### A wanted mean nearest-neighbour distance for ZrHf2SiSe8 (Amm2), reached by changing the pressure

This search looks for the pressure that gives ZrHf2SiSe8 (Amm2) a mean nearest-neighbour distance of 2.511 Å, within 0.001 Å. All runs use PBE+D3(BJ) in VASP 6.6.1. The choice is limited to 0, 0.5, 1 and 1.5 GPa. Runs at other settings are not possible.

The search starts at 0 GPa, which gives 2.518 Å.

Current value: too high. Since pressure usually brings the atoms closer together, the search moves toward 0.5 GPa. The run at 0.5 GPa gives 2.514 Å.

The last two points on a straight line give about 0.87 GPa for the target. The run goes to 1 GPa, the nearest option, and gives 2.511 Å.

This is close enough. The search is complete after three runs.